The aim is to locate the biaxial strain in the (010) plane for which AlFe3Mo3Ge (Pm) has a mean nearest-neighbour distance of 2.6128 Å, accurate to 0.0010 Å, and UPET 0.3.1 calculations at the PET-OMat-S level serve this purpose. Calculations are available only at 0, +0.8, +1.6 and +2.4 %, so the answer has to be drawn from these settings.

A calculation at +0.8 % provides the starting value of 2.6010 Å. The result so far was too low, and since stretching a crystal usually moves its atoms apart, the next run used +2.4 %, which gave 2.6128 Å. This lies within the tolerance, and the search ended there.